### A search among crystals that contain cobalt for a given Young's modulus

Among 11 crystals that contain cobalt, a crystal with a Young's modulus of 240 GPa, within 6 GPa, is sought. Each candidate is calculated in turn with PET-OMat-S using UPET. For each candidate, the volume per atom from previous calculations is given in the table below.

```
candidate              volume per atom (Å³)
Fe5Co3Ni2 (P4/mmm)                    11.44
Al3CoRh4 (P3m1)                       13.76
AlFe3Co4 (Im-3m)                      11.57
TiCoBi (half-Heusler)                 18.29
Co8As3P (Pm)                          11.75
MnFe4Co6Ni5 (Fmmm)                    11.10
TiAl3CoNiRh2 (Amm2)                   13.22
CeYCo6B4 (P6/mmm)                     10.95
CoNiRuGe6 (Imm2)                      16.05
MnCo2Sb (Heusler)                     13.54
CdCo2O3 (P3m1)                        13.72
```

In earlier results for crystals that contain cobalt, the Young's modulus is mostly lower when the volume per atom is larger. This relation is used to select the next candidate.

1. Candidate 1 is Co8As3P, and the result is 147 GPa.
2. This is below the target, so the next candidate has a smaller volume per atom: CeYCo6B4, with a volume per atom of 10.95 Å³. It gives 286 GPa.
3. A straight line through the last two results puts the target at a volume per atom of about 11.21 Å³. Of the remaining candidates, MnFe4Co6Ni5 comes nearest (11.10 Å³) and gives 192 GPa.

The search ends without a match. From the results so far and the rule that guided the search, the wanted crystal should have a volume per atom between 10.95 Å³ and 11.10 Å³, but none of the untried candidates lies in that interval. The closest result was that of CeYCo6B4, at 286 GPa.